# Search among crystals that contain sulfur for a given volume per atom

Sought: which of 15 crystals that contain sulfur has a volume per atom of 31.57 Å³, within 0.90 Å³. The volume per atom is calculated with PBE in VASP 6.6.1, one candidate at a time. The candidates, with their known mean atomic mass:

```
candidate	structure	mean atomic mass (u)
ZnS3	P-42_1m	40.4
BeS2	fluorite	24.4
Be2S	P6_3/mmc	16.7
BiS	rock salt	120.5
Hf2W2TeS	P-4m2	147.4
LiW6S	Fm-3m	142.8
TiNiS2	P-6m2	42.7
ZnCd3Se3S	P1	83.9
K3Zr2S	P6/mmm	55.3
Rb2PbS2	P6/mmm	88.5
Mo2S	P6/mmm	74.7
Cd4SeS3	P4/mmm	78.1
Be3AgS4	Im-3m	32.9
Be2CdS	P-6m2	40.6
K4PbS3	P4/mmm	57.5
```

Among crystals that contain sulfur, a higher mean atomic mass has mostly gone with a larger volume per atom in earlier results. The choice is guided by this.

The first candidate is Rb2PbS2, with a volume per atom of 49.11 Å³. Above target, so the next candidate has a lower mean atomic mass: BeS2 at 24.4 u, giving 15.30 Å³. The last two results, joined by a straight line, point to a mean atomic mass of about 55.2 u. Nearest among those left is K3Zr2S (55.3 u), which gives 31.77 Å³. This crystal is the one sought, and the search ends.